## Finding the biaxial strain in the (001) plane that gives ZnTe (zinc blende) a chosen band gap

This protocol describes a search for the biaxial strain in the (001) plane at which the band gap of ZnTe (zinc blende) equals 1.708 eV within 0.010 eV. All runs use r2SCAN in the unnamed code. In this protocol, the allowed settings are fixed to 0, +0.8, +1.6 and +2.4 %. Intermediate settings cannot be run.

The first run, at 0 %, gives 1.790 eV. Because the opening run was made at an extreme setting and already gave a value that is too high, the search can only move in one direction. We continue with +0.8 %, which yields 1.711 eV. That is close enough to the target, and no further run is needed.